The task is to identify which of 11 crystals of space group P-3m1 has an effective electron mass of 0.369 mₑ, within 0.020 mₑ. The effective electron mass is calculated for one candidate at a time with HSE06 in VASP. The candidates and their band gap, as obtained in earlier calculations, are listed in the table below.

\begin{tabular}{lr}
\hline
candidate & band gap (eV) \\
\hline
HgPb2SeS2 & 0.8 \\
CdPb2SeS2 & 1.2 \\
CaAg2S2 & 1.9 \\
CaMg2Se3 & 3.2 \\
MgZn2P2 & 1.2 \\
CaMg2S3 & 3.9 \\
Sr2CaSe3 & 3.1 \\
Ba3Zr2HfO9 & 4.8 \\
Ba3Zr2PbO9 & 4.6 \\
Ba3Zr2TiO9 & 4.1 \\
Hf2CN4 & 3.5 \\
\hline
\end{tabular}

The selection relies on a trend seen in earlier results for crystals of space group P-3m1: those with a larger band gap mostly have a larger effective electron mass.

Starting with CdPb2SeS2, the calculation yields an effective electron mass of 0.257 mₑ. To raise the result, the next crystal has a larger band gap: CaAg2S2, at 1.9 eV. Its calculation gives 0.210 mₑ. The result for CaAg2S2 moved away from the target, contrary to the rule of thumb. This indicates that the band gap is not the sole factor. The search continues. With the result too low, a candidate with a larger band gap is selected, namely Sr2CaSe3 at 3.1 eV. It yields 0.378 mₑ. This is the crystal in question, and no further candidates are examined.